## Matching a maximum zone-centre phonon frequency without LO shift within crystals that contain phosphorus

We search 13 crystals that contain phosphorus for a maximum zone-centre phonon frequency without LO shift of 294.7 cm⁻¹ within 20.0 cm⁻¹, running PET-OMAD-S in UPET for one candidate after another. Earlier calculations give the following values of bulk modulus for the candidates.

| candidate | structure | bulk modulus (GPa) |
|---|---|---|
| Ga5InP6 | P3m1 | 75 |
| B5As2P2N | R3m | 163 |
| Ga2InP3 | P3m1 | 72 |
| Al2SbP | P3m1 | 63 |
| AlIn4AsP4 | R3m | 64 |
| Ca6AsPCl6 | P4/mmm | 43 |
| TaNb3P4 | Pmm2 | 183 |
| CuGeP2 | I-42d | 91 |
| WP | I4_1md | 247 |
| In4As3P | Pm | 56 |
| Al5GaPN5 | P3m1 | 162 |
| Al4SbP2N | Pmm2 | 85 |
| NaSrP | P-62m | 38 |

Among crystals that contain phosphorus, a higher bulk modulus has mostly gone with a higher maximum zone-centre phonon frequency without LO shift in earlier results. The search uses this to pick candidates.

The first candidate is Ga2InP3, with a maximum zone-centre phonon frequency without LO shift of 360.4 cm⁻¹. Too high. The next candidate, In4As3P, has a lower bulk modulus of 56 GPa and gives 298.5 cm⁻¹. With this result, the sought crystal is found and the search is complete.